At which biaxial strain in the (0001) plane does the band gap of Si3N4 (P31c) reach 4.755 eV, within 0.020 eV? Calculations with LDA in CP2K 2026.2 answer this. All structures come from an earlier relaxation with PBEsol. Calculations can be done for -2.25, -1.5, -0.75 and 0 % and for no other setting.

We start at 0 %. The result is 4.599 eV. The first run at an extreme setting gave a value that was too low. This leaves settings on one side only. We therefore try -1.5 %. The result is 4.880 eV. A linear estimate from the last two runs points to about -0.83 %. We run at -0.75 %, the closest setting available. The result is 4.742 eV. This is close enough to the target of 4.755 eV. The search is complete.

All runs described above are listed here in order.

| strain (%) | band gap (eV) |
|---|---|
| 0 | 4.599 |
| -1.5 | 4.880 |
| -0.75 | 4.742 |